This search looks for the biaxial strain in the (0001) plane at which the density of MgTe (wurtzite) equals 3.87 g/cm³, to within 0.01 g/cm³. All runs are done with r2SCAN+D3(BJ) in VASP 6.6.1. Only -2.4, -1.2, 0, +1.2 and +2.4 % are possible as settings for the runs.

A first run at 0 % gives 3.81 g/cm³. The current result is too low, and stretching a crystal usually lowers its density. The search therefore continues with -2.4 %, which gives 3.92 g/cm³. A straight line through the last two runs reaches the target at about -1.3 %. The nearest available setting is -1.2 %, which gives 3.86 g/cm³. That meets the target within the tolerance, so the search finishes with three runs.